Search for Ti2N (I4_1/amd): at what biaxial strain in the (001) plane is the in-plane stress equal to 5.79 GPa, within 1.00 GPa? Each run is a PET-OMat-S calculation in UPET. Runs are available only at -3, -1.5, +1.5 and +3 %.

Run 1 at −3 % gives −16.38 GPa. The value so far is too low. Since more stretching needs more tensile stress, the next setting is −1.5 %. It gives −7.48 GPa. A straight line through the last two runs reaches the target at about +0.7 %. The nearest setting available is +1.5 %. It gives 6.25 GPa. This is within the tolerance. The search ends.